**Searching crystals that contain iron for a chosen mean nearest-neighbour distance**

The target is a mean nearest-neighbour distance of 2.61 Å, within 0.02 Å, and the candidates are 11 crystals that contain iron. Calculations with PBE in the unnamed plane-wave code are run for one of them at a time.

For every candidate we already have the mean atomic mass, and the table gives it.

\begin{tabular}{lrr}
\hline
candidate & structure & mean atomic mass (u) \\
\hline
FeSi & C2/m & 41.97 \\
MnFeCo2Ni4 & Pmm2 & 57.93 \\
FeB & Cmcm & 33.33 \\
HfFe5Ge2Sn2 & Cm & 84.04 \\
FeTeS & Pmn2\_1 & 71.83 \\
FeCuTeO & P3m1 & 65.75 \\
FePd & C2/m & 81.13 \\
AlFe3Co & Cm & 50.69 \\
Fe2RuBiO6 & R3 & 51.77 \\
Fe3Co4Pt5 & Pmmm & 114.89 \\
La2ScFeO6 & P4/mmm & 47.46 \\
\hline
\end{tabular}

In earlier results for crystals that contain iron, the mean atomic mass and the mean nearest-neighbour distance mostly rise together: a higher mean atomic mass tends to come with a larger mean nearest-neighbour distance. This informs which candidate we take.

The search begins with FeTeS, whose mean nearest-neighbour distance turns out to be 2.37 Å.

That is too low, so we turn to a crystal with a higher mean atomic mass: HfFe5Ge2Sn2, whose mean atomic mass is 84.04 u. It gives 2.55 Å.

We are below the target, so we move to a higher mean atomic mass and take Fe3Co4Pt5 (114.89 u). The result is 2.62 Å.

That matches the target of 2.61 Å, so this crystal is the one sought.